**Which of the crystals of four elements has the wanted formation energy**

Question: which of 12 crystals of four elements has a formation energy of −0.834 eV/atom, within 0.090 eV/atom? Method: r2SCAN in the unnamed code, one candidate per run.

Earlier calculations provide these values of the volume per atom:

```
candidate   structure  volume per atom (Å³)
ZrNbPb2O6      P4/mmm                  13.9
Y2Sc5AlN8      P4/mmm                  11.9
MgCd2HgSe4      I-42m                  28.3
Tl2CuAgTe4        I-4                  33.3
MnInAgPd        F-43m                  17.0
ZrNbSi8Ge2       Amm2                  17.4
ZnGaCuSe3          Cm                  22.2
GaInAsP           R3m                  24.3
LiSn2BiO6          R3                  12.6
Rb2TaNbO6      P4/mmm                  13.2
ZrHf3W2N6          R3                  11.3
Zn5HgSe2S4       P3m1                  21.6
```

Earlier data on crystals of four elements link the volume per atom to the formation energy. A larger volume per atom there mostly means a higher formation energy. This directs the search.

The search starts with ZrHf3W2N6. The result is −1.064 eV/atom. The result is below the target. The next candidate should have a larger volume per atom. Rb2TaNbO6, at 13.2 Å³, gives −2.754 eV/atom. The result for Rb2TaNbO6 moved away from the target, against the rule of thumb. The volume per atom is not all that counts. Since the result is below the target, I picked MgCd2HgSe4, with a larger volume per atom of 28.3 Å³, and got −0.806 eV/atom. The search ends with this crystal, after three runs. Its result is within the tolerance.